### Biaxial strain in the (010) plane as a means to set the mean nearest-neighbour distance of CsRbBi2F8 (P2/m)

At which biaxial strain in the (010) plane does the mean nearest-neighbour distance of CsRbBi2F8 (P2/m) come to 2.4057 Å, within 0.0006 Å? This is answered with PBEsol in the unnamed code. Values can be obtained at -1, -0.5, 0, +0.5 and +1 %, but not in between.

The first run, at 0 %, gives 2.4036 Å. So far the value is too low. It is known that stretching a crystal usually moves its atoms apart. The search therefore moves to +1 %, which gives 2.4071 Å. A linear estimate from the last two runs puts the target near +0.60 %. The closest available setting is +0.5 %, which gives 2.4056 Å. That is within the tolerance, so no further run is needed.